Calculations with PBEsol in VASP are used to find a pressure for Ti2TaPdSi4 (Pmmm). At that setting, the lattice parameter b should equal 4.2405 Å within 0.0200 Å. Calculations are available only at the following settings: 0, 5, 10 and 20 GPa.

The search starts at 0 GPa, which gives 4.3627 Å. So far the result is too high. It is known that pressure usually shortens the lattice parameters. The search therefore moves to 10 GPa. The value there is 4.1865 Å.

A straight line through the two latest results suggests about 6.9 GPa. Since 5 GPa is the nearest setting, we run there. It gives 4.2768 Å. The settings 5 GPa and 10 GPa are neighbours, and the target of 4.2405 Å lies between their results. Neither result is within the tolerance. The closest is 5 GPa, with 4.2768 Å. A straight line between the two results reaches the target at about 7.0 GPa.

The following table summarises the runs. The order is that in which they were carried out.

<table>
<tr><th>pressure (GPa)</th><th>b (Å)</th></tr>
<tr><td>0</td><td>4.3627</td></tr>
<tr><td>10</td><td>4.1865</td></tr>
<tr><td>5</td><td>4.2768</td></tr>
</table>